Using LAMMPS 22 Jul 2025 with Stillinger-Weber, we vary the strain along [11-20] under uniaxial stress for Cd6Te2SeS3 (P3m1) until its transverse strain comes to −0.21 %, within 0.04 %. We can run the calculation at -1.5, -0.75, +0.75 and +1.5 %, but not at any other setting.

Starting from −1.5 %, the calculation returns 0.39 %.

The current result is too high, and a crystal that is stretched in one direction usually shrinks across it. The search accordingly continues with +0.75 % and obtains −0.19 %. With this, the target is met and the search is complete.